Question: at which pressure does the lattice parameter c of NbW2Mo (Pm) reach 5.2977 Å, within 0.0020 Å? Answered by calculations with r2SCAN in GPAW. Given: calculations can be carried out at 0, 2, 4 and 6 GPa and at no intermediate or further setting.

Starting at 0 GPa: 5.3104 Å.
It is known that pressure usually shortens the lattice parameters. With the value too high, the search moves to 4 GPa, which gives 5.2844 Å.
Estimate (straight line, last two runs): 2.0 GPa. Available setting closest to it: 2 GPa, with 5.2973 Å.
The result lies within the tolerance around the target 5.2977 Å. The search stops after three runs.